Which of 12 crystals that contain sodium has a mean nearest-neighbour distance of 2.863 Å, within 0.040 Å? We calculate the mean nearest-neighbour distance for one candidate at a time with PET-OMAD-S in UPET 0.3.1.

We already have the mean atomic mass for all candidates. The table lists it.

| candidate | structure | mean atomic mass (u) |
|---|---|---|
| Cs2NaInF6 | Fm-3m | 51.8 |
| NaYSe2 | R-3m | 67.5 |
| Na2MoO4 | spinel | 29.4 |
| NaSi2N3 | Cmc2_1 | 20.2 |
| Na2Ag2SeS | P4mm | 62.1 |
| NaLiAs2Se4 | Cm | 62.0 |
| Na3In2CoO6 | C2/m | 37.8 |
| NaLi7Se4 | P-43m | 32.3 |
| NaFeAs | P4/nmm | 51.3 |
| NaLiZn3Te4 | F-43m | 81.8 |
| NaYAsBr | R3m | 66.7 |
| RbNa3Br4 | Pm-3m | 59.3 |

For crystals that contain sodium, earlier results show that a higher mean atomic mass mostly goes with a larger mean nearest-neighbour distance. This guides the choice.

Starting with NaSi2N3, we obtain 1.831 Å. Since the value is too low, the next candidate has a higher mean atomic mass. That is NaYSe2, with 67.5 u. Its result is 2.886 Å. So this crystal is the one. The search took two runs.